Screening crystals that contain barium by volume per atom

The task is to find which of 12 crystals that contain barium has a volume per atom of 25.46 Å³, within 1.00 Å³. The volume per atom is calculated for one candidate at a time with optB88-vdW in CP2K.

For every candidate, the mean atomic mass is known beforehand and given below.

```json
[
  {"candidate": "KBa", "structure": "CsCl type", "mean atomic mass (u)": 88.2},
  {"candidate": "BaMg2Si2", "structure": "I4/mmm", "mean atomic mass (u)": 48.4},
  {"candidate": "BaAl4", "structure": "I4/mmm", "mean atomic mass (u)": 49.1},
  {"candidate": "BaTiS3", "structure": "P3m1", "mean atomic mass (u)": 56.3},
  {"candidate": "BaSnO2", "structure": "P4mm", "mean atomic mass (u)": 72.0},
  {"candidate": "BaSrO2", "structure": "P4/mmm", "mean atomic mass (u)": 64.2},
  {"candidate": "BaZrS3", "structure": "P3m1", "mean atomic mass (u)": 64.9},
  {"candidate": "BaO2", "structure": "I4/mmm", "mean atomic mass (u)": 56.4},
  {"candidate": "BaTiO3", "structure": "R3m", "mean atomic mass (u)": 46.6},
  {"candidate": "BaHfS3", "structure": "P3m1", "mean atomic mass (u)": 82.4},
  {"candidate": "BaCaZrHfO6", "structure": "Pmmm", "mean atomic mass (u)": 54.3},
  {"candidate": "Ba2Bi2Te5", "structure": "P-3m1", "mean atomic mass (u)": 147.8}
]
```

To choose the next candidate, the workflow relies on earlier results for crystals that contain barium: in these, a higher mean atomic mass mostly comes with a larger volume per atom.

The search begins with KBa, whose volume per atom is 65.13 Å³.

Too high, so we choose a lower mean atomic mass. The next candidate is BaTiO3 (46.6 u), which gives 13.27 Å³.

From a straight line through the last two points, the target should lie near a mean atomic mass of 56.4 u. Among the remaining candidates, BaO2 (56.4 u) is closest, and it yields 16.97 Å³.

A straight line through the last two results puts the target at a mean atomic mass of about 78.9 u. Of the candidates left, BaHfS3 comes nearest (82.4 u), and it gives 25.55 Å³.

That settles it after four runs: this crystal is the one we were looking for.